Goal: among 12 films with (110) faces that contain oxygen, find one whose minimum direct gap is 5.8 eV within 0.1 eV. Method: PBE calculations in VASP 6.6.1, one candidate after another. Before choosing, we collect what is already known. Earlier calculations provide the mean nearest-neighbour distance for each candidate:

| candidate | crystal structure | film | mean nearest-neighbour distance (Å) |
|---|---|---|---|
| LiBO2(110) | I-42d | 8.9 Å | 1.562 |
| ZrHfO4(110) | I4_1/a | 7.2 Å | 2.020 |
| CaSO4(110) | F-43m | 9.1 Å | 1.592 |
| TiSnO4(110) | I4_1md | 4.7 Å | 1.894 |
| Zn3SO2(110) | Cmc2_1 | 10.4 Å | 2.027 |
| SiO2(110) | I-42d | 12.5 Å | 1.605 |
| MgZn2O3(110) | – | 10 Å, Mg at the surface | 1.946 |
| TaAlO4(110) | C2/m | 3.6 Å | 1.854 |
| HfSiO4(110) | I4_1/amd | 4.7 Å | 1.736 |
| Mg2SO(110) | P4/mmm | 9.7 Å | 2.239 |
| MgCO3(110) | Pnma | 7.0 Å | 1.433 |
| ZnHgO2(110) | Cmmm | 6.1 Å | 2.004 |

The choice is guided by earlier results for films with (110) faces that contain oxygen. In these, the crystals with a larger mean nearest-neighbour distance mostly have a smaller minimum direct gap.

The first calculation is for HfSiO4(110) and gives 3.9 eV. The value is short of the target, so a crystal with a smaller mean nearest-neighbour distance comes next. For LiBO2(110), with 1.562 Å, the result is 5.8 eV. No further crystals need to be checked, because this result is within the tolerance. This crystal is the one that was looked for.